Finding the uniaxial strain along z that gives PbF2 (fluorite) a chosen shortest interatomic distance

The aim is a shortest interatomic distance of 2.594 Å for PbF2 (fluorite), within 0.002 Å, and the setting to vary is the uniaxial strain along z. Each run is a PBE calculation in the unnamed code. Runs are possible at -3, -2, -1.5, -1, -0.5, 0, +0.5, +2, +2.5 and +3 %, and at no other settings.

Starting at -1.5 %, I find 2.585 Å. The value so far is too low. Since stretching a crystal usually moves its atoms apart, I move to 0 %, which gives 2.598 Å. A straight line through the last two runs reaches the target at about -0.46 %. The nearest setting available is -0.5 %, which gives 2.594 Å. This is close enough to the target of 2.594 Å, and the search ends after three runs.

I collect every run from the steps above in the following table, in the order in which they were made.

\begin{tabular}{lr}
\hline
strain (\%) & shortest distance (Å) \\
\hline
-1.5 & 2.585 \\
0 & 2.598 \\
-0.5 & 2.594 \\
\hline
\end{tabular}